Calculations with r2SCAN, performed in GPAW, are used to locate the strain along [001] under uniaxial stress at which VWN2 (Pmm2) has a Fermi velocity of 4.12 ×10⁵ m/s, within 0.01 ×10⁵ m/s. Calculations are available only at the following settings: -2.4, -1.6, -0.8 and 0 %.

A first calculation at -0.8 % yields 3.99 ×10⁵ m/s.

This is too low, and a single run does not show which way to go, so a second run is made at -1.6 %. It gives 4.06 ×10⁵ m/s.

On a linear estimate from the last two runs, the target lies near -2.29 %. The nearest setting on offer is -2.4 %, with a result of 4.12 ×10⁵ m/s.

The result falls within the tolerance, which concludes the search.